The goal is an ionisation energy of 6.7 eV, to within 0.2 eV, among 12 single layers. Candidates are calculated one after another with r2SCAN+D4 in VASP 6.6.1.

For every candidate, the band gap is already available from previous calculations and is listed below.

| candidate | band gap (eV) |
|---|---|
| Sb2Te3 | 0.91 |
| Sb2Se3 | 0.77 |
| Sb2S3 | 0.93 |
| As | 1.95 |
| Bi2S3 | 1.42 |
| Tl2O | 1.23 |
| InTe | 1.94 |
| AlSe | 1.94 |
| Cs2O | 0.91 |
| Rb2O | 0.47 |
| InS | 2.30 |
| Bi2Sb2Te3Se3 | 0.90 |

Guide for the choice: in earlier results for single layers, the ionisation energy was mostly higher where the band gap was larger.

Starting with Tl2O, the ionisation energy comes out at 5.0 eV. Too low, so next comes a crystal with a larger band gap: InTe, at 1.94 eV. It gives 5.7 eV. Since that is too low, InS, with a larger band gap of 2.30 eV, is next. Result: 6.6 eV. It meets the target 6.7 eV, and the search ends with this crystal.